# Setting the minimum direct gap of CO2 (P4_12_12) by means of the thickness of a film with (001) faces

Calculations with the unnamed code at the PBE level were used to find the thickness of a film with (001) faces for which the minimum direct gap of CO2 (P4_12_12) lies within 0.010 eV of 5.730 eV. I could run the calculations only at the following settings: 4.2, 7.1, 9.9 and 12.7 Å.

At 4.2 Å, the first calculation yielded 5.313 eV.

At the extreme setting used first, the result came out too low. This left settings on one side only, and the following run, at 7.1 Å, gave 5.608 eV.

The last step went the right way but not far enough, so I continued to 9.9 Å, which gave 5.730 eV.

This falls within the tolerance, and the search was complete.